Tuning the density of Ge2N2O (Imm2) by share of Ge replaced by Si

For Ge2N2O (Imm2) I looked for the share of Ge replaced by Si that gives a density of 3.2 g/cm³, accepting a deviation of up to 0.1 g/cm³. The calculations were done with PBE in VASP 6.6.1. Runs are available only at 0, 25, 50, 75 and 100 %.

Starting point: 100 %, with a result of 2.7 g/cm³. I began at one end of the available settings. The value was too low, so the only settings left to try were on one side, and I continued with 50 %. It gave 3.6 g/cm³. From the last two runs, a linear estimate points to about 72 %, so I chose 75 % as the nearest available setting. It gives 3.2 g/cm³. This value is acceptable, and I stopped the search.